Task: among 9 point defects in crystals that contain oxygen, find one with a change in volume per atom of 7.218 %, within 0.300 %. The change in volume per atom is calculated one candidate at a time with r2SCAN+D3(BJ) in the unnamed plane-wave code.

For each candidate, earlier calculations have already given the distance to the site's neighbours:

```
candidate  crystal structure                      defect  mean distance to neighbours (Å)
NaLiNb2O6                 R3   F-doped, cell of 40 atoms                             2.23
Al2O3                   R-3c   P-doped, cell of 40 atoms                             2.18
BaTiO3                  Amm2  Mo-doped, cell of 40 atoms                             2.02
TaBiO4                   P-1  Se-doped, cell of 24 atoms                             2.54
HgO                     Pnma  Br-doped, cell of 32 atoms                             2.69
LuYO2F2                  R3m   S-doped, cell of 24 atoms                             2.79
Cu4O3               I4_1/amd                     8.33% N                             1.86
InCuO2                  R-3m                     6.25% S                             1.98
Ta2O5                   Cmmm   C-doped, cell of 28 atoms                             2.09
```

For point defects in crystals that contain oxygen, a larger distance to the site's neighbours has mostly come with a larger change in volume per atom in earlier results, and the choice uses this.

To begin, InCuO2 with 6.25% S was calculated. It gives 3.416 %.

The last result is below the target, so the search moves to a larger distance to the site's neighbours. F-doped NaLiNb2O6, with 2.23 Å, gives 0.480 %.

Against the tendency, F-doped NaLiNb2O6 landed further from the target. Clearly distance to the site's neighbours alone does not decide. To bring the value up, the next candidate has a larger distance to the site's neighbours: S-doped LuYO2F2 (2.79 Å). It returns 7.160 %.

This is the crystal that was looked for.